### Candidate search for a specified minimum direct gap among crystals that contain boron

Among 8 crystals that contain boron, a crystal with a minimum direct gap of 1.179 eV, within 0.100 eV, was sought. Candidates were calculated one after another using r2SCAN in the unnamed code.

The following values of volume per atom, one per candidate, came from earlier calculations.

```
candidate	volume per atom (Å³)
Ca3BN3 (P4/mmm)	14.6
AlCu2BSe4 (I-4)	19.2
AlB3P4 (P-43m)	13.9
AlIn2BN4 (Cm)	11.5
AlIn2BP4 (Cm)	20.5
Al5B3N8 (Pm)	8.7
BN (zinc blende)	5.9
TaBO4 (I4_1/amd)	8.8
```

Earlier results for crystals that contain boron showed that those with a larger volume per atom mostly had a smaller minimum direct gap. This guided the choice of candidates. The search began with Al5B3N8, whose minimum direct gap came out as 4.534 eV. Since the last result exceeded the target, Ca3BN3 was tried next, as its volume per atom of 14.6 Å³ was larger. It gave 0.897 eV. A straight line through the last two results put the target at a volume per atom of about 14.1 Å³. Of the remaining candidates, AlB3P4 came nearest, with 13.9 Å³, and it gave 1.220 eV. This crystal was accepted as the one sought, which ended the search.